## Setting the volume per atom of Na2BiSbO4 (C2) by varying the strain along [100] under uniaxial stress

We search for the strain along [100] under uniaxial stress that sets the volume per atom of Na2BiSbO4 (C2) to 16.198 Å³ within 0.010 Å³. Each run uses MACE-MPA-0 in MACE. Calculations are available only at 0, +0.75, +1.5 and +2.25 %.

The initial setting is 0 %. It yields 16.097 Å³. The result to date is too low. The next step follows from the fact that stretching a crystal usually gives it more volume. Setting +0.75 % gives 16.165 Å³.

The change moved toward the target but fell short. The next run goes further, to +2.25 %. This yields 16.306 Å³. The target lies between the results at +0.75 % and +2.25 %, so the next run is at +1.5 %, between the two. It gives 16.235 Å³. Between +0.75 % and +1.5 %, two neighbouring settings, the result passes the target of 16.198 Å³. Both results lie outside the tolerance. With 16.165 Å³, +0.75 % is the closer of the two. The target would be reached at roughly +1.10 % on a straight line.